Among 12 crystals of three elements, we calculate the effective hole mass of one candidate at a time with PBE in VASP 6.6.1, looking for one within 0.070 mₑ of 0.692 mₑ. These calculations start from structures that had already been relaxed with another method, PBEsol.

Earlier calculations already give the minimum direct gap of each candidate, as listed below.

```json
[
  {"candidate": "SiPbC2 (P3m1)", "minimum direct gap (eV)": 0.746},
  {"candidate": "GaAlP2 (P3m1)", "minimum direct gap (eV)": 1.696},
  {"candidate": "Hf5SiN8 (I-4)", "minimum direct gap (eV)": 1.856},
  {"candidate": "ZnSiN2 (P3m1)", "minimum direct gap (eV)": 0.753},
  {"candidate": "Sr3P2O8 (R-3m)", "minimum direct gap (eV)": 5.911},
  {"candidate": "LaNbO4 (Cmmm)", "minimum direct gap (eV)": 2.417},
  {"candidate": "YNbO4 (P-4m2)", "minimum direct gap (eV)": 2.142},
  {"candidate": "TiSi3C4 (P3m1)", "minimum direct gap (eV)": 1.429},
  {"candidate": "SiCO4 (P2)", "minimum direct gap (eV)": 6.603},
  {"candidate": "ZrTiO4 (I4_1/a)", "minimum direct gap (eV)": 3.285},
  {"candidate": "MgAg6Cl8 (Fm-3m)", "minimum direct gap (eV)": 1.164},
  {"candidate": "Al5As2P3 (Imm2)", "minimum direct gap (eV)": 1.474}
]
```

The choice is guided by a pattern seen earlier in crystals of three elements. Those whose minimum direct gap is larger mostly have a larger effective hole mass.

1. LaNbO4 goes first, and its effective hole mass comes out at 1.345 mₑ.
2. That is too high, so the next pick has a smaller minimum direct gap: MgAg6Cl8, at 1.164 eV. It gives 0.677 mₑ.

The answer is MgAg6Cl8, at 0.677 mₑ, found in two runs.